The aim here is to find the strain along [001] under uniaxial stress at which the transverse strain of Zr3HfO8 (P1) equals 0.4 % to within 0.1 %. The calculations use PBE as implemented in VASP 6.6.1. Calculations are available only at -3, -1.5, +1.5 and +3 %.

At +1.5 %, the starting point, the value is -0.4 %.

It is known that a crystal that is stretched in one direction usually shrinks across it. Given a result that is too low, the search continued with -1.5 %, which gave 0.3 %.

The value falls within the tolerance, which ends the search after two runs.